The search determines the strain along [111] under uniaxial stress at which the density of AlNi (CsCl type) reaches 5.95 g/cm³ to within 0.01 g/cm³, using PBE calculations in VASP 6.6.1. Results are available solely for -2, -1, 0, +1 and +2 %.

The first run, at 0 %, gives 5.88 g/cm³.
It is known that stretching a crystal usually lowers its density. As the value obtained so far is too low, −1 % is chosen next and yields 5.92 g/cm³.
By a straight line through the two latest runs, the target lies at about −1.8 %, so −2 % is next, giving 5.95 g/cm³.
This is within the tolerance of the target, and the search ends.